Which strain along a shortest lattice vector under uniaxial stress gives SnS2 (single layer) the wanted band gap

The aim was to find the strain along a shortest lattice vector under uniaxial stress at which the band gap of SnS2 (single layer) reached 3.016 eV, within 0.010 eV. Calculations with PBEsol0 in the unnamed plane-wave code were used. The crystal structures had been relaxed with PBEsol before these calculations. Runs were possible only at 0, +1, +2 and +4 %.

The first run, at +4 %, gave 2.813 eV.
An initial value below the target, obtained at the limit of the range, left settings on only one side to try. Next was +1 %: 3.011 eV.
The result fell inside the tolerance, so no further runs were made. The search took two runs.